# Finding the biaxial strain in the (001) plane at which Te2C (Pbcn) reaches a target band gap

Calculations with DD-PBE0 in the unnamed code determine at which biaxial strain in the (001) plane the band gap of Te2C (Pbcn) reaches 1.55 eV within 0.03 eV. The calculations use structures previously relaxed with HSE06+D3. Computations were restricted to -2.4, -1.2, 0, +1.2 and +2.4 %.

A first run at +2.4 % gives 2.12 eV. The first run, at the limit of the available settings, gave too high a value. Only the settings on one side are left, and +1.2 % is tried next: 1.98 eV. A straight line through the last two runs reaches the target at about -2.5 %. The nearest available setting, -2.4 %, gives 1.54 eV. The result matches the target of 1.55 eV within tolerance, and no further runs are needed.